The pressure required for Ga2InAs3 (Imm2) to have a volume per atom of 24.025 Å³, within a tolerance of 0.040 Å³, is found through a series of PBEsol calculations in the unnamed code. Calculations are available only at the settings 0, 0.5, 1, 1.5 and 2 GPa.

The opening run is made at 0 GPa and gives 24.377 Å³. Physical reasoning fixes the next step. The present value is too high, and pressure lowers the volume per atom, so the search continues with 1 GPa, giving 24.007 Å³. This value lies within the tolerance of the target, so the search stops here. An interpolation between the runs gives about 0.951 GPa for a value of precisely 24.025 Å³.